Calculations with PET-OMat-S in UPET are used to identify which of 13 crystals of space group R-3m that contain carbon reaches a density of 4.1 g/cm³, within 0.3 g/cm³, by taking the candidates one at a time. Each candidate's mean atomic mass, known beforehand, appears in the table that follows.

| candidate | mean atomic mass (u) |
|---|---|
| LiMoC2 | 32 |
| Ti4TaC5 | 43 |
| NbAlC2 | 36 |
| NbWC2 | 75 |
| ScTaC2 | 62 |
| Mg3ZnC4N8 | 19 |
| Ti4C3N | 30 |
| Cr3Al4C6 | 26 |
| ZrTaC2 | 74 |
| CaAs2C | 50 |
| Zr3NbC4 | 52 |
| Nb4C3 | 58 |
| TiSnC2 | 48 |

Since earlier results for crystals of space group R-3m that contain carbon show that a higher mean atomic mass mostly goes with a higher density, the mean atomic mass of each candidate serves as a guide in choosing which one to try.

1. We start with Ti4TaC5, for which the calculation gives 6.9 g/cm³.
2. Being above the target, the result points toward a lower mean atomic mass, so we calculate Mg3ZnC4N8 (19 u) and find 2.8 g/cm³.
3. The linear estimate based on the two most recent results is a mean atomic mass of about 27 u. Cr3Al4C6 comes closest among the remaining crystals, at 26 u, and gives 4.2 g/cm³.

This is within the tolerance around the target of 4.1 g/cm³, so the crystal sought has been found.